You wanted to know what biaxial strain in the (111) plane brings the in-plane stress of SnO2 (Pa-3) to −10.11 GPa, give or take 0.90 GPa. I ran rigid-ion Morse calculations in LAMMPS to find out. Bear in mind that the only settings available for runs are -2, -1, +1 and +2 %.

Starting at +2 %, I obtained 7.66 GPa.

Because more stretching needs more tensile stress, a value that is too high tells you which side of the range to search. I therefore went to −1 % and got −4.53 GPa.

A linear estimate from the last two points puts the target at roughly −2.4 %, so the next run was at −2 %, the closest available setting, giving −9.55 GPa.

That falls within the tolerance, so no further runs were needed.